Among 14 crystals that contain iron, I looked for one with a mean nearest-neighbour distance of 2.50 Å within 0.03 Å, calculating the mean nearest-neighbour distance with PET-OMat-S in UPET 0.3.1 for one candidate at a time. The table below gives the known mean atomic mass of every candidate.

```
candidate   structure  mean atomic mass (u)
YFeNiSi2        I-4m2                  51.9
BiFeO3           P4mm                  62.6
FePd             R-3m                  81.1
MnFe6PdPt2       P4mm                  88.7
K2FeCuH6       P4/mmm                  20.4
Fe2NiRu2         I4mm                  74.5
Fe14CoNiN4     I4/mmm                  47.8
Fe2B           I4/mcm                  40.8
KZr2FeO6         Amm2                  37.3
Na2FeCoAs2      P-4m2                  51.8
AlFeAsN          P3m1                  42.9
Fe6GeSnC2      P4/mmm                  55.0
MnFeNi5Pd      P4/mmm                  63.8
FePd3            Pmmm                  93.8
```

The choice of candidates was guided by earlier results for crystals that contain iron, in which a higher mean atomic mass was mostly accompanied by a larger mean nearest-neighbour distance.

I began with FePd and found a mean nearest-neighbour distance of 2.67 Å. With the result too high, I selected MnFeNi5Pd, which has a lower mean atomic mass of 63.8 u. It yielded 2.50 Å. The crystal thus meets the criterion, and the search was complete after two runs.